Here the band gap of Mo4Se7S (Cm) should come out at 0.582 eV, within 0.010 eV. The unknown is the pressure. We search for it with LDA runs in GPAW. The geometries come from an earlier relaxation with PBE+D3(BJ). We can only run the calculations at 0, 1, 2, 3 and 4 GPa.

At 0 GPa, the starting point, the value is 0.648 eV. The first setting was the outermost one available. Its value was too high. So the remaining choices all lie on one side. We try 1 GPa next and obtain 0.583 eV. The target is met, so the search finishes.